The question here is at which biaxial strain in the (001) plane the strain normal to the plane of FePt (P4/mmm) reaches -0.89 %, within 0.20 %. We answer it with PBE calculations in CP2K 2026.2. Only a fixed set of settings is available for runs, namely -1.6, -0.8, +0.8 and +1.6 %.

The first result, at -0.8 %, is 0.77 %. So far the result is too high. The physics helps here: a crystal that is stretched in a plane usually gets thinner across it. Following that, we go to +0.8 %, which gives -0.80 %. This falls inside the tolerance, so the search is finished.